One candidate at a time, revPBE runs in GPAW look for a crystal among 11 crystals that contain aluminium with a band gap of 4.28 eV, within 0.10 eV. All crystal structures had been relaxed with another method, PBE, before these runs. Below, the mean atomic mass of each candidate, known in advance.

```
candidate    structure  mean atomic mass (u)
Sc2AlInO6           R3                 32.77
AlGa3O6            R-3                 33.21
Al2GaP3             Cm                 36.10
AlGaN2O8            C2                 21.06
AlInP2             R3m                 50.94
AlGa2InP4           Cm                 50.64
YAlN2         I4_1/amd                 35.98
AlInCu2O4         Pnnm                 41.61
MnAlAu2        Heusler                118.97
AlGa3Sb2As2         Cm                 78.69
HfAl2PbO6         Imm2                 53.56
```

The choice is guided by earlier results for crystals that contain aluminium: a higher mean atomic mass has mostly come with a smaller band gap.

AlInP2 comes first. Its band gap is 1.47 eV.

The result is too low. Next comes AlGaN2O8, whose mean atomic mass is lower (21.06 u). It gives 4.26 eV.

This is the crystal that was wanted, and the search ends.